**Exercise: the biaxial strain in the (001) plane that gives TaSiC2 (Pm) a chosen volume per atom**

Find the biaxial strain in the (001) plane at which TaSiC2 (Pm) has a volume per atom of 11.97 Å³, within 0.03 Å³. The runs use LDA in GPAW. We may compute the crystal at -2, -1, 0, +1 and +2 % and at no other setting.

We begin at 0 % and obtain 11.83 Å³.

The value is too low. We know that stretching a crystal usually gives it more volume, so +1 % is the setting to try, and it yields 11.97 Å³. The result meets the target 11.97 Å³ within the tolerance, so no further run is needed.